## Finding a crystal with a target maximum atomic spin moment among films with (100) faces

We want to find which of 11 films with (100) faces has a maximum atomic spin moment of 1.208 μB, within 0.100 μB. We calculate the maximum atomic spin moment for one candidate at a time with r2SCAN in the unnamed code. The table below lists the mean nearest-neighbour distance for each candidate, taken from earlier calculations.

```
candidate          crystal structure                     film  mean nearest-neighbour distance (Å)
ScMnGa2Ni4(100)                    –   8 Å, Sc at the surface                                2.469
Fe2Co3Pt(100)                      –   8 Å, Pt at the surface                                2.435
CaRuO3(100)                     Pnma                   11.1 Å                                2.016
VO2(100)                        Pnma                    9.3 Å                                1.811
Mg4NiO5(100)                    C2/m                    4.3 Å                                1.903
Sr2CoCu2S2O2(100)             I4/mmm                    7.6 Å                                2.207
Sr2FeCuSO3(100)               P4/nmm                    7.7 Å                                2.141
VNi4Si2Ge(100)                     –    9 Å, V at the surface                                2.316
Zr3MnCo2B3C3(100)                  –  10 Å, Mn at the surface                                1.811
BaY2NiO5(100)                   Immm                    3.7 Å                                2.168
MnGaNi2(100)                       –   8 Å, Mn at the surface                                2.465
```

Earlier results for films with (100) faces show that those with a larger mean nearest-neighbour distance mostly have a larger maximum atomic spin moment. I use this to guide the choice.

We start with VO2(100), whose maximum atomic spin moment comes out at 1.065 μB. Because the result is too low, we move to a larger mean nearest-neighbour distance and choose Mg4NiO5(100) (1.903 Å). Its result is 1.174 μB. The result falls within the tolerance, so this is the crystal the search is after.